The task is to find the biaxial strain in the (001) plane at which NaFeAs (P4/nmm) has a mean nearest-neighbour distance of 2.524 Å, to within 0.003 Å. Each run uses MACE-MPA-0 in MACE 0.3.16. Runs can only be done at -2.4, -1.2, 0, +1.2 and +2.4 %. Nothing in between is available.

The search begins at 0 %, with a result of 2.539 Å.

So far the result is too high. It is known that stretching a crystal usually moves its atoms apart. This points to -2.4 % as the next setting, and it gives 2.513 Å.

A straight line through the two latest runs crosses the target at about -1.4 %. The run at -1.2 %, nearest to this, gives 2.525 Å.

The target of 2.524 Å is met within the tolerance, and the search finishes after three runs.